This part searches for a value of the pressure that brings the lattice parameter a of V2Ni (antifluorite) to 5.559 Å. Results within 0.006 Å count as a match. The method is PBE, and the program is GPAW. The set of possible settings is 0, 3, 6 and 12 GPa, and no others can be run.

The first run, at 0 GPa, gives 5.593 Å. So far the result is too high. Since pressure usually shortens the lattice parameters, the next setting should be 6 GPa. The run with 6 GPa gives 5.528 Å.

Following a straight line through the last two points, the target lies near 3.1 GPa. The next run is therefore at 3 GPa. It gives 5.559 Å. This meets the target of 5.559 Å. The answer is 3 GPa, with 5.559 Å. It took three runs in total.